Candidates are drawn from 12 crystals of space group I-4, and for each in turn the minimum direct gap is calculated with PBE in GPAW 26.7.0. The aim is a value of 3.783 eV, within 0.100 eV.

The mean nearest-neighbour distance of each candidate is known from earlier calculations and is listed below.

| candidate | mean nearest-neighbour distance (Å) |
|---|---|
| CrAgMoBiO8 | 1.85 |
| Sr2WMoO8 | 1.93 |
| Cu2SiPbSe4 | 2.45 |
| BaSrZrHfO6 | 2.23 |
| AlGaCdTe4 | 2.69 |
| SrCaTiSnO6 | 2.10 |
| Zr2SiGeO8 | 1.81 |
| CaGa2Se4 | 2.52 |
| SrZrSnPbO6 | 2.20 |
| NaGe2BiP4 | 2.46 |
| LiIn2AgSe4 | 2.61 |
| AlGa4As5 | 2.49 |

The choice is guided by earlier results for crystals of space group I-4, in which a larger mean nearest-neighbour distance is mostly accompanied by a smaller minimum direct gap.

1. The search begins with CaGa2Se4, which gives 2.221 eV.
2. The result falls short of the target. The next candidate is therefore SrZrSnPbO6, whose mean nearest-neighbour distance is smaller at 2.20 Å, and it yields 3.313 eV.
3. A linear estimate from the last two results places the target near a mean nearest-neighbour distance of 2.06 Å. The closest remaining candidate is SrCaTiSnO6, at 2.10 Å, which yields 2.881 eV.
4. Contrary to the rule of thumb, SrCaTiSnO6 lies further from the target, which shows that the mean nearest-neighbour distance is not all that counts. With the result below the target, Sr2WMoO8 follows, having a mean nearest-neighbour distance of 1.93 Å, which is smaller. Its result is 3.850 eV.

With the target of 3.783 eV met within the tolerance, the search ends here, after four runs, with this crystal.